## Finding the pressure that sets the density of SiC (wurtzite)

Which pressure brings the density of SiC (wurtzite) to 3.173 g/cm³ within 0.004 g/cm³? Runs with PBE in SIESTA 5.4.2 answer this. The available settings are 0, 1.5, 3 and 6 GPa. No other settings can be run.

First run: 0 GPa, giving 3.134 g/cm³. So far the result is too low. We know that pressure raises the density. This points to 1.5 GPa, which gives 3.155 g/cm³. A linear estimate from the last two runs points to about 2.8 GPa. We run the nearest setting, 3 GPa, and get 3.176 g/cm³. The target is met at 3 GPa, with 3.176 g/cm³, after three runs.